## Finding the share of Se replaced by S that gives Zn2AlAgSe4 (I-42m) the effective electron mass we want

Our goal here is an effective electron mass of 0.123 mₑ for Zn2AlAgSe4 (I-42m), within 0.004 mₑ. We vary the share of Se replaced by S and calculate each setting with PBEsol in the unnamed code. The settings we can actually compute are 0, 25, 50, 75 and 100 %, and that is the full list.

We begin with 0 %, which gives 0.102 mₑ.

Starting at an end of the range, we get a value that is too low. That leaves one direction to search in. 25 % comes next and gives 0.123 mₑ. Close enough: the result sits within the tolerance, so the search ends here.